**Finding the biaxial strain in the (001) plane that gives Pb3SeS2 (I4/mmm) a chosen minimum direct gap**

My aim was to find the biaxial strain in the (001) plane for which the minimum direct gap of Pb3SeS2 (I4/mmm) comes to 1.27 eV with an accuracy of 0.01 eV. I did this with GLLB-SC in GPAW. The atomic positions and cell shapes come from a relaxation that I had done before with PBE. Runs were possible only at 0, +0.8, +1.6 and +2.4 %, so I had to choose from these values.

My first run, at 0 %, gave 1.13 eV. Since I had started at one end of the range and the result was too low, I could only move in one direction. I chose +0.8 % next, and it gave 1.20 eV.

The straight line through the two most recent points meets the target at about +1.60 %, so I chose +1.6 % as the nearest possible setting. This gave 1.27 eV. Because this result is within the tolerance of the target, I did not need any further runs.

All of the runs from this section are summarised below in the order they were made.

```
strain (%)  minimum direct gap (eV)
0                              1.13
0.8                            1.20
1.6                            1.27
```